# Finding a crystal with the wanted density among crystals of space group C2/m that contain nitrogen

Using MACE-MPA-0 in MACE, we go through 13 crystals of space group C2/m that contain nitrogen one at a time, looking for a density of 4.08 g/cm³ within 0.20 g/cm³. Here are the candidates with their known mean atomic mass:

\begin{tabular}{lr}
\hline
candidate & mean atomic mass (u) \\
\hline
Sc3GaIn2N6 & 43.19 \\
TiTa2Nb2N5 & 66.56 \\
Sc3AlGa2N6 & 32.11 \\
Zr2Hf4C3N3 & 81.21 \\
Hf5C2N3 & 95.85 \\
LaSc4AlN6 & 35.81 \\
Sr4CoCuN4 & 52.90 \\
TiNbVN3 & 38.96 \\
V5WN6 & 43.55 \\
LaSc4InN6 & 43.13 \\
Y2Sc2InN5 & 45.26 \\
Sc5AlN6 & 27.98 \\
Sc3In2N5 & 43.45 \\
\hline
\end{tabular}

Earlier results give a guide for crystals of space group C2/m that contain nitrogen: when the mean atomic mass is higher, the density is mostly higher as well. We begin with TiNbVN3, which gives 6.67 g/cm³. Too high, so we move to a lower mean atomic mass and try Sc3AlGa2N6 (32.11 u), which gives 4.97 g/cm³. Drawing a straight line through the two latest results, we expect the target near a mean atomic mass of 28.52 u. We take Sc5AlN6 (27.98 u) and get 4.21 g/cm³. That matches 4.08 g/cm³ within the tolerance, so this crystal is our answer.